At which pressure does the minimum optical phonon frequency of CdH6C2 (P2_1/c) come to 35 cm⁻¹, within 1 cm⁻¹? We answer this with HSE06+D3(BJ) runs in the unnamed code. The only settings we can calculate are 0, 2, 4 and 6 GPa.

We begin with 0 GPa, which yields 21 cm⁻¹. At the extreme setting tried first, the value is too low, so only one direction is open. The next run takes 4 GPa and returns 39 cm⁻¹. The target lies between the results at 0 GPa and 4 GPa, so we run next at 2 GPa, between them. It gives 35 cm⁻¹. This is within the tolerance, so the search stops here.

All runs so far appear here in order:

| pressure (GPa) | min. optical phonon at Γ (cm⁻¹) |
|---|---|
| 0 | 21 |
| 4 | 39 |
| 2 | 35 |